Target: a minimum direct gap of 4.137 eV, within 0.100 eV. Candidates: 12 crystals that contain lutetium. Method: r2SCAN in GPAW, one candidate at a time. The table lists the formation energy of each candidate from earlier calculations.

```
candidate   structure  formation energy (eV/atom)
La2LuTaO7        Cmmm                       -3.52
LuScAl2O6       Fm-3m                       -3.24
LuYAl2O6        I-42m                       -3.54
LuScIn2N4          Cm                       -0.99
LaLuScAlO6         R3                       -3.51
Lu2TaNbO8          P2                       -3.48
LuZnCuAs2        P3m1                       -0.76
La2LuY3O9        P3m1                       -3.74
LaLuSc2O6          Pm                       -3.68
Lu2ScInN4       I-4m2                       -1.52
LuCdCuAs2        P3m1                       -0.70
LiLuRhSb        F-43m                       -0.90
```

For crystals that contain lutetium, earlier results link the two properties. Those with a higher formation energy mostly have a smaller minimum direct gap. The next candidate is chosen on this basis.

The search begins with LuZnCuAs2, which gives 0.881 eV.

Below the target, so we move to a lower formation energy. LuYAl2O6 has -3.54 eV/atom and gives 4.355 eV.

Linear estimate: a formation energy of about -3.37 eV/atom. Nearest remaining candidate: Lu2TaNbO8 (-3.48 eV/atom). Result: 4.144 eV.

With 4.144 eV, Lu2TaNbO8 meets the target of 4.137 eV. The search used three runs.